The strain along [100] under uniaxial stress required for a target transverse strain of Si2N2O (Cmc2_1)

The transverse strain of Si2N2O (Cmc2_1) should reach -0.226 %, within 0.040 %. The strain along [100] under uniaxial stress needed for this is found from PBE calculations in VASP 6.6.1. Calculations are available only at the following settings: -2, -1, +1 and +2 %.

The first run, at -1 %, gives 0.223 %.

Because a crystal that is stretched in one direction usually shrinks across it and the value so far is too high, +2 % is the setting to try next. It gives -0.466 %.

A straight line through the two latest runs gives about +1.0 %. Rounded to the nearest setting, +1 %, the run yields -0.227 %.

This is within the tolerance, which ends the search after three runs.